**Tuning the volume per atom of GeSnSeS (P2_1/m) by biaxial strain in the (001) plane**

The biaxial strain in the (001) plane required for GeSnSeS (P2_1/m) to have a volume per atom of 24.66 Å³, within a tolerance of 0.07 Å³, is found through a series of r2SCAN+rVV10 calculations in VASP 6.6.1. Runs can be carried out at -2, -1, 0, +1 and +2 %, and at no other setting.

The search begins at 0 %, where the result is 24.28 Å³.

The value obtained so far is too low. Since stretching a crystal usually gives it more volume, the next run uses +1 %, which gives 24.63 Å³. This is within the tolerance, and the search ends after two runs.